Calculations with PW91 in SIESTA are used to establish the biaxial strain in the (100) plane that gives KMgAs (P4/nmm) an in-plane stress of 1.0 GPa, to within 0.2 GPa. No settings other than -3, -1.5, +1.5 and +3 % are available for runs.

A first calculation is made at −3 %, with the result −2.2 GPa. A value that is too low has been obtained up to this point. Given that more stretching needs more tensile stress, the next run is made at −1.5 %. The result is −1.0 GPa. The last two runs, joined by a straight line, put the target at roughly +1.0 %. The run is made at +1.5 %, the nearest available setting, and gives 0.9 GPa. With this result inside the tolerance, the search is complete after three runs.